At which strain along [001] under uniaxial stress does the volume per atom of HfSnO4 (Cmmm) come to 12.34 Å³, within 0.01 Å³? This is answered by PET-MAD-S 1.6+D3(BJ) calculations carried out in UPET. Calculations can be carried out only at -2.4, -1.2, 0, +1.2 and +2.4 %.

The first run, at -2.4 %, gives 12.15 Å³. It is known that stretching a crystal usually gives it more volume. With the current value too low, 0 % was therefore chosen next, and 12.25 Å³ was obtained. The linear estimate based on the last two runs is +2.2 %. Taking the nearest available setting, +2.4 %, yields 12.34 Å³. Since the target is reached within the tolerance, the search is complete.